Calculations with PBEsol in VASP 6.6.1 are used to find the pressure at which CoMo2 (fluorite) has a density of 9.460 g/cm³. A deviation of up to 0.030 g/cm³ is accepted. The search is limited to the settings 0, 4, 8 and 16 GPa, since runs are possible there and nowhere else.

The first setting is 4 GPa, and it gives 9.306 g/cm³. So far the result is too low. It is known that pressure raises the density. This points to 16 GPa as the next setting, which gives 9.728 g/cm³. By a linear estimate from the last two runs, the target lies at about 8.4 GPa. The next run uses the nearest setting, 8 GPa, and gives 9.453 g/cm³. This is within the tolerance, and the search ends after three runs.